The question here is which of 10 crystals that contain aluminium has a maximum zone-centre phonon frequency without LO shift of 441 cm⁻¹, within 20 cm⁻¹. The maximum zone-centre phonon frequency without LO shift is calculated with PBEsol+D3(BJ) in VASP, one candidate at a time. The table below lists the mean nearest-neighbour distance of each candidate, taken from earlier calculations.

```
candidate              mean nearest-neighbour distance (Å)
Al4SbAs3 (P-43m)                                    2.4756
Al2O3 (R-3c)                                        1.8523
Al4As3P (Amm2)                                      2.3968
AlP (zinc blende)                                   2.3505
AlP (wurtzite)                                      2.3479
AlBP2 (P-4m2)                                       2.0938
LiAlSi (half-Heusler)                               2.5248
NaAlH4 (I4_1/a)                                     1.7453
AlSb (zinc blende)                                  2.6445
AlGa2As3 (P3m1)                                     2.4291
```

Earlier results for crystals that contain aluminium show that those with a larger mean nearest-neighbour distance mostly have a lower maximum zone-centre phonon frequency without LO shift. This guides the choice of the next candidate.

The search opens with LiAlSi, whose maximum zone-centre phonon frequency without LO shift is 391 cm⁻¹.

The result is too low. Following the rule of thumb, we pick Al4SbAs3, which has a smaller mean nearest-neighbour distance of 2.4756 Å, and obtain 391 cm⁻¹.

This is too low, so we turn to a crystal with a smaller mean nearest-neighbour distance: AlGa2As3, with 2.4291 Å. It gives 376 cm⁻¹.

Contrary to the rule of thumb, AlGa2As3 takes us further from the target. The mean nearest-neighbour distance alone does not decide the outcome. Being below the target, this points to a smaller mean nearest-neighbour distance, so we try Al4As3P at 2.3968 Å. It yields 415 cm⁻¹.

Since the result is too low, we move to AlP (wurtzite), whose mean nearest-neighbour distance of 2.3479 Å is smaller. Its result is 446 cm⁻¹.

The result agrees with 441 cm⁻¹ within the tolerance, so this is the crystal that was sought.